The question is at which strain along [0001] under uniaxial stress the uniaxial stress of ScNi6AsP3 (P-6m2) reaches −2.75 GPa, within 0.30 GPa. We answer it with PBE calculations in Quantum ESPRESSO. Keep in mind that the calculations are available at -2.4, -1.2, +1.2 and +2.4 % and at no other settings.

At +2.4 %, the result is 4.12 GPa. At this point the result is too high. It is known that more stretching needs more tensile stress. Following that, the next run uses −1.2 %, and the value there is −2.06 GPa. Right direction, not far enough. At −2.4 %, further along, we get −3.79 GPa. No setting meets the tolerance. The target of −2.75 GPa lies between the results for −2.4 % and −1.2 %, which are neighbours among the available settings, but neither is close enough. The closest is −1.2 %, at −2.06 GPa. A straight line between the two results reaches the target at about −1.7 %.